In this example we had 13 crystals that contain sulfur and wanted to find one with a formation energy of -2.5291 eV/atom, within 0.0300 eV/atom. We calculated the formation energy with PBEsol in the unnamed code, one candidate at a time.

Before starting, we collected the known mean atomic mass of each candidate in a table.

| candidate | structure | mean atomic mass (u) |
|---|---|---|
| Zn2Hg2TeSe2S | R3m | 106.2 |
| SrNiS3 | P6_3/mmc | 48.5 |
| Hg3SeS2 | Cm | 124.1 |
| ScAlGa4In2S12 | P1 | 48.3 |
| Cu3AgGe4P4S4 | R3m | 52.6 |
| GaCuTeS | Cc | 73.2 |
| NbAsS4 | I-4 | 49.3 |
| Pb2TeS | Pmmm | 143.5 |
| Zn2AlAgSe2S2 | Fmm2 | 61.0 |
| GaCuS2 | R-3m | 49.3 |
| Sr2Li2SeSF2 | P4mm | 42.3 |
| Zn2AlAgSeS3 | Cm | 55.1 |
| ZnAu2SnSe3S | Cm | 105.9 |

From earlier results we knew that, for crystals that contain sulfur, the formation energy mostly rose with the mean atomic mass. So when we needed a higher formation energy, we looked at candidates with a higher mean atomic mass. We began with Zn2AlAgSe2S2 and obtained a formation energy of -0.6945 eV/atom. Too high. We moved to a crystal with a lower mean atomic mass and chose Sr2Li2SeSF2, at 42.3 u. Its result was -2.5187 eV/atom. Its result fell within the tolerance of the target, and we ended the search after two runs.